The task is to find the biaxial strain in the (0001) plane at which the mean nearest-neighbour distance of NbWMo (P3m1) reaches 2.72 Å, within 0.01 Å. Calculations with PBEsol in Quantum ESPRESSO answer it. Only -3, -2, -1 and 0 % can be used. Other settings are not available for runs.

A first calculation at 0 % gives 2.74 Å.

The value so far is too high. It is known that stretching a crystal usually moves its atoms apart. The next setting is therefore -1 %. It gives 2.72 Å.

The result meets the target of 2.72 Å within the tolerance. The search stops after two runs.